**Setting the maximum zone-centre phonon frequency without LO shift of WS2 (P6_3/mmc) by means of biaxial strain in the (0001) plane**

This section looks for the biaxial strain in the (0001) plane that gives WS2 (P6_3/mmc) a maximum zone-centre phonon frequency without LO shift of 423.9 cm⁻¹, within 1.0 cm⁻¹. All runs use PBE+D3(BJ) in VASP. Calculations are available only at 0, +1.5, +3 and +4.5 %.

Run 1 is at 0 % and gives 438.2 cm⁻¹.

The first run used an extreme setting. Its value was too high. Only settings on one side remain. The next run uses +1.5 %. It gives 431.2 cm⁻¹.

A straight line through the last two runs reaches the target at about +3.1 %. The nearest available setting is +3 %. It gives 423.4 cm⁻¹.

The tolerance is met. The search took three runs in total.